The search covers 10 crystals of three elements, and ends when a candidate with an effective hole mass of 1.019 mₑ, within 0.090 mₑ, is found. Each PBEsol calculation is done in GPAW 26.7.0. These calculations start from structures that had already been relaxed with PBE.

Earlier calculations give the following band gap for the candidates:

```
candidate           band gap (eV)
InB2P3 (R3)                   0.4
CsMgCl3 (P6_3/mmc)            5.0
MgCd3Te4 (Amm2)               0.8
GePSe3 (P2_1/c)               1.3
Ba2Ta2O7 (Fd-3m)              0.9
VGaO4 (Pmc2_1)                1.3
Li3PO4 (Pmn2_1)               5.8
SnPbO3 (C2/m)                 1.2
ScGaN2 (P3m1)                 2.0
SiSnC2 (P-4m2)                1.0
```

For crystals of three elements, previous results suggest that the effective hole mass is mostly larger when the band gap is larger, and the candidates are chosen with this in mind.

1. Starting with Li3PO4, the result is 3.196 mₑ.
2. Since this lies above the target, the next candidate is ScGaN2, with a smaller band gap of 2.0 eV. It gives 2.552 mₑ.
3. The result exceeds the target, so a crystal with a smaller band gap is needed. InB2P3, with 0.4 eV, gives 0.339 mₑ.
4. A straight line through the last two results puts the target at a band gap of about 0.9 eV. Of the candidates left, Ba2Ta2O7 comes nearest (0.9 eV), and it gives 0.981 mₑ.

The search is complete after four runs, as this is the crystal sought.